For Si5Ge (P3m1), the pressure required to bring the volume per atom to 20.327 Å³, within 0.040 Å³, was established by a series of PBE calculations with GPAW. No runs are possible at settings other than 0, 1, 2, 3 and 4 GPa.

The search was started at 0 GPa, where 21.021 Å³ was found. The value obtained so far was too high. Since pressure lowers the volume per atom, the search moved to 1 GPa, which gave 20.779 Å³.

From a straight line through the two most recent points, the target is expected at about 2.9 GPa. The run at 3 GPa, the nearest available setting, yielded 20.336 Å³. The target of 20.327 Å³ is thus met within the tolerance, and the search was concluded after three runs.